# A screen of crystals that contain iridium for a chosen Debye temperature

Which of 11 crystals that contain iridium has a Debye temperature of 311 K, within 6 K? We calculate the Debye temperature one candidate at a time with MACE-MPA-0 in MACE. Known values of the volume per atom, taken from earlier calculations, are given for all candidates in the table.

```
candidate           volume per atom (Å³)
Fe3Ni4Ir2 (Fmm2)                    12.2
Li8IrO6 (P6_3cm)                    10.0
Co2RhIr (R-3m)                      13.0
PtIr3Si2Ge2 (Amm2)                  14.5
TaAlIr2 (P4/mmm)                    14.9
Co2Ir (I4/mmm)                      12.3
FeNi2Ir3Si3 (P3m1)                  14.0
AlInIr6 (P4/mmm)                    15.1
NbIr2Mo5 (P-4m2)                    15.6
RhIrW6 (Pm-3)                       15.3
InIr3 (Cu3Au type)                  15.8
```

The choice is guided by earlier results for crystals that contain iridium: where the volume per atom is larger, the Debye temperature is mostly lower.

We start with Fe3Ni4Ir2, which gives 407 K. Above target, so we choose a larger volume per atom. TaAlIr2 (14.9 Å³) gives 371 K. Too high. Moving to a larger volume per atom, we try InIr3 (15.8 Å³) and get 310 K. Here the search ends, since this is the crystal that was looked for.